### A wanted density among crystals that contain copper

One candidate at a time, LDA calculations in the unnamed plane-wave code give the density of 13 crystals that contain copper until one reaches 10.80 g/cm³, within 0.30 g/cm³.

Candidates with their known mean atomic mass:

| candidate | structure | mean atomic mass (u) |
|---|---|---|
| AlCuS2 | P6_3/mmc | 38.66 |
| ScCuAsCl | R3m | 54.72 |
| Cu2Au3Sn | P1 | 139.45 |
| CuSiO3 | Pmn2_1 | 27.93 |
| GaCuTeSe | I2_12_12_1 | 84.96 |
| CeMg2Cu9 | P6_3/mmc | 63.39 |
| Cu3Au4PdSn4 | C2/m | 129.98 |
| CuAuSb | P4/nmm | 127.43 |
| Cu2Ag2PCl | P4mm | 68.21 |
| NiCu3 | R-3m | 62.33 |
| NiCuPdSb | Pmmm | 87.60 |
| MnCu6O8 | Fm-3m | 37.61 |
| Al6CuIrMo | I4mm | 57.07 |

The choice rests on earlier results for crystals that contain copper. There, the density is mostly higher where the mean atomic mass is higher.

A first run on Al6CuIrMo returns a density of 5.75 g/cm³. Below target, so CuAuSb is chosen for its higher mean atomic mass of 127.43 u. It yields 10.97 g/cm³. The search ends here, after two runs. This crystal is the one sought.